# Matching a wanted density of states near the Fermi level among crystals of space group Pmm2

Goal: find which of 9 crystals of space group Pmm2 has a density of states near the Fermi level of 0.468 states/eV per atom, within 0.040 states/eV per atom. Candidates are calculated one at a time with SCAN in VASP. Relaxation of the structures was done earlier, with LDA.

For guidance, the table gives the mean atomic mass of every candidate, already known.

```
candidate	mean atomic mass (u)
La2ScTi	93
La2ScV	93
HfTa3Si4	104
AlWN2	60
ZrTa3Si4	93
La2ScHf	125
WMoN2	77
La2ScTa	126
RuWN2	78
```

Earlier results for crystals of space group Pmm2 show that those with a higher mean atomic mass mostly have a higher density of states near the Fermi level. This guides the choice.

La2ScTi comes first and gives 1.367 states/eV per atom.

The result is above the target, so the next candidate has a lower mean atomic mass. AlWN2, at 60 u, gives 0.219 states/eV per atom.

Since the value is too low, we pick WMoN2, whose mean atomic mass is higher at 77 u. The result is 0.488 states/eV per atom.

With the target, 0.468 states/eV per atom, met, this is the crystal sought. The search ends after three runs.